Question: which of 12 crystals that contain zinc has a transverse speed of sound of 1.861 km/s, within 0.080 km/s? The transverse speed of sound is calculated for one candidate at a time, with LDA in the unnamed code. The mean atomic mass, already known, is listed for each candidate:

| candidate | structure | mean atomic mass (u) |
|---|---|---|
| CaZnO2 | P3m1 | 34 |
| Zn4TeSe2S | I-42m | 72 |
| ZnHg2Te3 | Imm2 | 142 |
| ZnCdTe2 | P-4m2 | 108 |
| MgZnAl4O8 | F-43m | 23 |
| ZnO | wurtzite | 41 |
| Zn6TeSe3S2 | P3m1 | 68 |
| Zn3CdTe4 | P-43m | 102 |
| ZnIn2O4 | spinel | 51 |
| Zn2Ge | antifluorite | 68 |
| Mn3ZnS4 | Pm-3m | 45 |
| ZnFe2Co4Si | P4/mmm | 55 |

Guide for the choice: in earlier results for crystals that contain zinc, a higher mean atomic mass mostly comes with a lower transverse speed of sound.

1. Beginning with ZnFe2Co4Si gives 3.425 km/s.
2. To bring the value down, Zn3CdTe4 is chosen (mean atomic mass 102 u, higher). Result: 1.936 km/s.

Done after two runs. Zn3CdTe4 gives 1.936 km/s, close enough to 1.861 km/s.